Biaxial strain in the (0001) plane as a handle on the minimum direct gap of Al2In3P5 (R3m)

For Al2In3P5 (R3m), the task is to tune the biaxial strain in the (0001) plane until the minimum direct gap is 1.09 eV to within 0.01 eV. The calculations were done with LDA in SIESTA. The structures themselves come from an earlier relaxation with PBE, not with the method used here. The calculations can only be done at -1.2, 0, +1.2 and +2.4 %. Any answer has to come from that set.

The first setting tried is 0 %, which gives 1.15 eV. That's too high, and from one run there's no telling which way to go, so the second run is at -1.2 %. It gives 1.18 eV. Going by a straight line through the previous two points, the target should be near +2.4 %. At +2.4 %, the nearest setting on offer, the result is 1.00 eV. The results at 0 % and +2.4 % bracket the target. Running at +1.2 %, between the two, gives 1.09 eV. That sits within the tolerance of the target, so no further runs are needed. Total: four runs.